I wanted one of 13 point defects in crystals that contain selenium with a change in volume per atom of -1.0 %, within 0.2 %. The candidates were calculated one by one with rev-vdW-DF2 in Quantum ESPRESSO.

For each candidate, the distance to the site's neighbours is already available from earlier calculations:

| candidate | crystal structure | defect | mean distance to neighbours (Å) |
|---|---|---|---|
| NbSnSe2S2 | P3m1 | Ta-doped, cell of 24 atoms | 2.5652 |
| Mo2SeS3 | P-6m2 | Cl-doped, cell of 36 atoms | 2.4791 |
| Ga2TeSe | R3m | 25% Bi, −1.2% biaxial strain in the (0001) plane | 2.7492 |
| TaWTeSe3 | P3m1 | Sb-doped, cell of 24 atoms | 2.8831 |
| NbWTe2Se2 | P-6m2 | 25% Ta | 2.7908 |
| W2Mo2Te3Se5 | P3m1 | S-doped, cell of 36 atoms | 2.4370 |
| NbWSe4 | P-3m1 | Ta-doped, cell of 36 atoms | 2.5921 |
| Sb2Te2Se | R3m | Pb-doped, cell of 35 atoms | 3.1376 |
| WMoTe2Se2 | P3m1 | 25% As | 2.5574 |
| NbWSe2S2 | P-6m2 | 25% Cl | 2.5242 |
| Zr2Te3Se | P3m1 | 8.33% I, −0.5% biaxial strain in the (0001) plane | 2.9913 |
| W3MoSe8 | P-6m2 | Sb-doped, cell of 36 atoms | 2.7483 |
| Ge4TeSe2S | Pm | 25% Ga | 2.7729 |

The earlier results for point defects in crystals that contain selenium point to a trend: a larger distance to the site's neighbours mostly goes along with a larger change in volume per atom. That's what guides the choice here.

I started with NbWSe2S2 with 25% Cl, which gives -1.6 %. Since the result is below the target, I picked a crystal with a larger distance to the site's neighbours, Ta-doped NbWSe4 with 2.5921 Å, and got 0.6 %. A straight-line fit to the last two points suggests a distance to the site's neighbours of about 2.5427 Å. That makes WMoTe2Se2 with 25% As (2.5574 Å) the best remaining pick, and it comes out at -1.0 %. It's within the tolerance, so this is the one. Total: three runs.